The volume per atom of HfMoN2 (P-6m2) should come to 11.94 Å³, give or take 0.04 Å³. We vary the biaxial strain in the (0001) plane and compute the volume per atom with PBE in the unnamed plane-wave code. Calculations exist for -4.5, -3, -1.5 and 0 % and for no other settings.

At 0 %, the first run gives 12.75 Å³. The current value is too high, and stretching a crystal usually gives it more volume. We therefore try −1.5 % and get 12.45 Å³. From the last two runs, a straight line hits the target at roughly −4.0 %. At −4.5 %, the closest setting, the result is 11.95 Å³. That is close enough to 11.94 Å³. The search stops after three runs.